### Choosing among crystals of space group R3m by effective electron mass

Which crystal has an effective electron mass of 0.24 mₑ, within 0.02 mₑ? There are 14 crystals of space group R3m to choose from. We calculate the effective electron mass for one at a time, with SCAN in VASP 6.6.1. Structure relaxation was done earlier, with PBE. Start with what is known. Earlier calculations give the following band gaps for the candidates.

```
candidate  band gap (eV)
ScAlSb2            1.058
Ge4Te3Se           0.379
Si4SnC5            0.689
Al3Ga4As7          0.834
Al5Sb4P            0.497
Hf2Si3C5           1.065
Pb5Te4S            0.578
CdPbTeS            0.475
Ca2ZrHfO6          4.214
NaBS2              0.874
Y3Sc3GaN7          0.677
Ge4TeSe3           0.388
CrAgSeS            0.969
Ge4SnTe4S          0.625
```

For crystals of space group R3m, earlier results link the two properties: a larger band gap mostly comes with a larger effective electron mass. This tells us which candidate to try. First we calculate Al3Ga4As7. This gives 0.06 mₑ. This is too low. So we pick a crystal with a larger band gap: Hf2Si3C5, with 1.065 eV. It gives 0.75 mₑ. Fit a straight line to the last two results. The target then lies at a band gap of roughly 0.894 eV. So we take NaBS2, whose band gap is 0.874 eV. It gives 0.23 mₑ. So this is the crystal we wanted. The search took three runs.